# Finding a crystal with a given density among crystals of two elements

This search asks which of 11 crystals of two elements reaches a density of 3.02 g/cm³, within 0.30 g/cm³. We use PBEsol in VASP and calculate one candidate at a time.

The mean atomic mass is already known for every candidate and is listed in the table below.

| candidate | structure | mean atomic mass (u) |
|---|---|---|
| HF | CsCl type | 10.0 |
| AlAs | zinc blende | 51.0 |
| Cs2As | antifluorite | 113.6 |
| CsN | zinc blende | 73.5 |
| La2O3 | P-62m | 65.2 |
| TlCl | rock salt | 119.9 |
| FePt | CsCl type | 125.5 |
| NbRu | P4/mmm | 97.0 |
| K2Pd | P4/mmm | 61.5 |
| HfC | zinc blende | 95.3 |
| FeNi3 | Cu3Au type | 58.0 |

Earlier results for crystals of two elements show that those with a higher mean atomic mass mostly have a higher density. We used this to guide our choice of candidates.

First we calculate TlCl, which gives 6.27 g/cm³. This is too high, so we next take a crystal with a lower mean atomic mass: HfC, whose mean atomic mass is 95.3 u. It gives 10.18 g/cm³. The result for HfC moved away from the target, against the rule of thumb. So the mean atomic mass is not all that counts, and we continue the search. We need to bring the value down, so the next crystal should have a lower mean atomic mass. We pick AlAs (51.0 u) and get 3.69 g/cm³. The result is above the target. Following the rule of thumb, we turn to a lower mean atomic mass and try HF (10.0 u), which gives 2.81 g/cm³. This is the crystal we were looking for, so the search ends here after four runs.